Selection by work function within a set of films that contain carbon

We look for a crystal among 14 films that contain carbon whose work function is 2.9 eV, to within 0.1 eV. Each candidate is calculated in turn, using r2SCAN in VASP. The table below gives the mean nearest-neighbour distance of each candidate, taken from earlier calculations.

```
candidate        crystal structure   film  mean nearest-neighbour distance (Å)
SiC(100)                      Pmma  4.5 Å                                1.742
TaC(001)                 rock salt  8.9 Å                                2.131
Ti2Mo2CN(010)                 Imm2  8.4 Å                                2.035
W6C5(110)                     C2/m  8.7 Å                                2.022
RuC2(100)                     Pmmn  6.4 Å                                1.632
Nb2VCN2(110)                I4/mmm  6.5 Å                                2.071
Si2GeSnC2(100)               I-4m2  5.2 Å                                2.014
Ge3C2(110)                    Imm2  4.9 Å                                1.994
Y2C(10-11)                    R-3m  6.1 Å                                2.356
SnC(11-20)                    R-3m  3.5 Å                                1.779
Sc2CO(10-10)                  R-3m  5.6 Å                                2.092
Ta2C(11-20)              CdI2 type  7.7 Å                                2.125
HfTi2CN2(010)                 Imm2  6.5 Å                                2.114
Hf2TiCN2(11-20)               P3m1  4.7 Å                                2.114
```

For films that contain carbon, earlier results link the mean nearest-neighbour distance and the work function. Where the mean nearest-neighbour distance is larger, the work function is mostly smaller. This guides the selection.

The search begins with Sc2CO(10-10), which gives a work function of 3.8 eV. This is too high. A crystal with a larger mean nearest-neighbour distance is next: Y2C(10-11), with 2.356 Å. It gives 2.9 eV. This crystal fulfils the target of 2.9 eV. The search is complete.